### The pressure at which NiCu7Ag2Pt2 (Pmmm) reaches a target lattice parameter b

At which pressure does the lattice parameter b of NiCu7Ag2Pt2 (Pmmm) come to 3.76 Å, within 0.01 Å? I answered this with calculations using MACE-MPA-0 in MACE. Only 0, 4, 8, 12 and 16 GPa can be used as settings.

The first run, at 0 GPa, gives 3.86 Å.

The value so far is too high. Since pressure usually shortens the lattice parameters, I moved to 4 GPa, which gave 3.83 Å.

A linear estimate from the last two points gives about 13.3 GPa, so I chose the nearest available setting, 12 GPa. This yields 3.78 Å.

A straight line through the last two runs reaches the target at about 15.2 GPa. The nearest available setting is 16 GPa, which gives 3.76 Å.

This falls within the tolerance, which ends the search after four runs.

The table below lists all runs described above, in the order in which I carried them out.

| pressure (GPa) | b (Å) |
|---|---|
| 0 | 3.86 |
| 4 | 3.83 |
| 12 | 3.78 |
| 16 | 3.76 |